# Finding the biaxial strain in its plane at which ZrSnTe2Se2 (single layer) reaches a given film height

I looked for the biaxial strain in its plane at which the film height of ZrSnTe2Se2 (single layer) comes to 3.74 Å, within 0.01 Å, using PET-OMAD-S in UPET. Runs are possible only at -1.2, 0, +1.2 and +2.4 %.

The first run, at +1.2 %, gives 3.65 Å. The value is too low. With only one run the direction is unknown, so I tried -1.2 %, which gives 3.74 Å. The result is within the tolerance. The search is finished after two runs.